At which biaxial strain in the (001) plane does the density of Zr2HfAl3Ni3 (Amm2) reach 7.02 g/cm³, within 0.02 g/cm³? We answer this with a series of MACE-MPA-0 calculations in MACE 0.3.16. Only the settings 0, +1.5, +3 and +4.5 % were available for the calculations, and any answer must be drawn from them.

A first calculation at +4.5 % gives 6.85 g/cm³. The value so far was too low. Because stretching a crystal usually lowers its density, the next run used +1.5 %, which gave 7.06 g/cm³. Because the target lies between the results for +1.5 % and +4.5 %, we place the next run at +3 %, which gives 6.95 g/cm³. Neither +1.5 % nor +3 % meets the target within the tolerance, even though these neighbouring settings give results on either side of 7.02 g/cm³. The smaller deviation belongs to +1.5 %, which gives 7.06 g/cm³, while a straight line between the two results reaches the target near +2.0 %.